The target is a density of 6.914 g/cm³ for HgCdTe2 (Pmc2_1). A deviation of up to 0.004 g/cm³ is acceptable. We change the strain along [100] under uniaxial stress and calculate with Stillinger-Weber in LAMMPS. Only the following settings can be chosen for a run: 0, +1.2, +2.4 and +3.6 %.

Let us start with +1.2 %. The result is 6.941 g/cm³.

The current value is too high. Here the physics helps, since stretching a crystal usually lowers its density. The next setting is therefore +2.4 %. It gives 6.911 g/cm³.

This result is within the tolerance. No more runs are needed.